For In2TeSe (single layer), we look for the share of Te replaced by S at which the lattice parameter a comes to 4.0703 Å within 0.0100 Å. All runs use PBE and are done in VASP. Runs can be done at 0, 33.3, 66.7 and 100 %, but not at any setting in between or beyond.

The first run, at 33.3 %, gives 4.1525 Å. Since the result is too high and the direction is not yet known, we make a second run at 100 %. The result is 4.0008 Å. Drawing a straight line through the last two points puts the target near 69 %, so we run at 66.7 %, the closest setting available, and get 4.0727 Å. That meets the target of 4.0703 Å. The search is complete after three runs.